## Progress report: searching crystals of space group P2_1/c that contain oxygen for a given mean nearest-neighbour distance

My aim is a crystal among 9 crystals of space group P2_1/c that contain oxygen with a mean nearest-neighbour distance of 2.014 Å, give or take 0.010 Å. I run PET-OMat-S calculations in UPET for one candidate after another. The mean atomic mass of each candidate is already known and is listed below.

| candidate | mean atomic mass (u) |
|---|---|
| ZrO2 | 41.07 |
| SnSiO4 | 35.13 |
| HfO2 | 70.16 |
| TaMoO4 | 56.82 |
| YNbO4 | 40.97 |
| TiO2 | 26.62 |
| ZrSiO4 | 30.55 |
| TaNO | 70.32 |
| IrWO4 | 73.34 |

Earlier results for crystals of space group P2_1/c that contain oxygen indicate that the mean nearest-neighbour distance tends to be larger when the mean atomic mass is higher, so I chose candidates with this in mind. First I calculated ZrSiO4, and the mean nearest-neighbour distance is 1.838 Å. Since the result is too low, I moved to TaMoO4, whose mean atomic mass is higher at 56.82 u. The result is 2.018 Å. This is the crystal I was looking for, so the search ends after two runs.